Searching among crystals that contain zinc for a crystal with a chosen longitudinal speed of sound

Among 12 crystals that contain zinc, one with a longitudinal speed of sound of 4.208 km/s within 0.090 km/s is sought. The calculations use PET-OMat-S in UPET 0.3.1, one candidate at a time. From earlier calculations, volume per atom is already known for each candidate:

```
candidate           volume per atom (Å³)
ZnAsS (Pnma)                        22.7
ZnIr3N (Pm-3m)                      13.6
Ta3ZnGa (Cmmm)                      16.7
Zn2SiGeP4 (I-4)                     19.9
MnZn2Cd3O6 (Cm)                     14.9
ZnGeAsP (R3m)                       22.3
ZnCr4Ga (P4/nmm)                    12.8
MgZn2HgTe4 (Cm)                     32.5
Zn2CrAl3S8 (R-3m)                   18.2
NaScZn4As4 (P2/m)                   20.1
Sc4MnZnSe8 (F-43m)                  24.5
Mg3Zn2CdSe6 (P3m1)                  26.3
```

For crystals that contain zinc, earlier results indicate that longitudinal speed of sound mostly falls where volume per atom is larger. The search uses this to pick candidates. The search begins with ZnCr4Ga, which gives 4.826 km/s. Since the result is too high, Ta3ZnGa is chosen next for its larger volume per atom of 16.7 Å³, and it gives 4.750 km/s. Too high. Next is Zn2SiGeP4, whose volume per atom of 19.9 Å³ is larger, with a result of 6.348 km/s. Contrary to the rule of thumb, the value for Zn2SiGeP4 lies further off, so volume per atom does not settle everything. The search goes on from here. Since the result is above the target, MgZn2HgTe4 is chosen next for its larger volume per atom of 32.5 Å³. Its result is 3.280 km/s. Too low. Next is Mg3Zn2CdSe6, whose volume per atom of 26.3 Å³ is smaller, with a result of 4.147 km/s. The search is complete after five runs, since this crystal meets the target.